**Searching crystals that contain magnesium for a target transverse speed of sound**

We search 8 crystals that contain magnesium for one with a transverse speed of sound of 2.453 km/s to within 0.080 km/s, running PBE calculations in ABINIT 10.8.3 one candidate at a time.

The candidates and their mean atomic mass, which is known in advance, are as follows.

| candidate | mean atomic mass (u) |
|---|---|
| MgO (rock salt) | 20.2 |
| BaMgS2 (R-3m) | 56.4 |
| Mg4SiSnO8 (F-43m) | 26.6 |
| MgS (rock salt) | 28.2 |
| MgTe (rock salt) | 76.0 |
| MgSe (rock salt) | 51.6 |
| MgZn2SeS2 (P3m1) | 49.7 |
| MgGeN2 (P3m1) | 31.2 |

We let earlier results for crystals that contain magnesium guide the choice. In those, the ones with a higher mean atomic mass mostly have a lower transverse speed of sound.

1. For Mg4SiSnO8, the first candidate, we obtain 4.354 km/s.
2. With the result above the target, the next choice is BaMgS2, which has a higher mean atomic mass of 56.4 u. Its result is 2.457 km/s.

That meets the target of 2.453 km/s, and this crystal is the one we were after.